# Which pressure gives the wanted Debye temperature for SiC (zinc blende)

To find the pressure that gives SiC (zinc blende) a Debye temperature of 1166.4 K (within 1.0 K), I ran Quantum ESPRESSO with PBEsol at several settings. Keep in mind that the settings are limited to 0, 5, 10 and 15 GPa.

The first run, at 0 GPa, gave 1148.6 K.

Since the first setting sits at the edge of the range and fell short, only one direction is open. I ran 5 GPa next. The result is 1158.7 K.

A straight line through the two latest results hits the target near 8.8 GPa. The nearest setting is 10 GPa, and there the result was 1167.0 K.

This lies within the tolerance of the target. The search took three runs.